Our target is a volume per atom of 19.465 Å³ for Cr2Se3 (R-3), within 0.030 Å³. We vary the biaxial strain in the (0001) plane and calculate each setting with PBEsol in SIESTA 5.4.2. We treat the settings as a discrete list: -3, -2, -1 and 0 %. A run at any value outside this list is not possible.

We start with 0 % and obtain 19.704 Å³. So far the result is too high. We know that stretching a crystal usually gives it more volume. This points us to −1 %, and the run there gives 19.468 Å³. This is within the tolerance, so the search stops here.